Pressure as a control parameter for the density of MgAg (CsCl type)

At which pressure does the density of MgAg (CsCl type) reach 6.51 g/cm³, within 0.05 g/cm³? This section answers the question with PBE+D4 calculations in VASP. Calculations are available only at 0, 5, 10 and 15 GPa.

Beginning at 0 GPa, the calculation returns 6.13 g/cm³. So far the value is too low. It is known that pressure raises the density. The next run accordingly used 5 GPa and obtained 6.52 g/cm³.

This meets the target 6.51 g/cm³ within the tolerance, and no further run is needed. Interpolation between the runs places the exact value of 6.51 g/cm³ at about 4.87 GPa.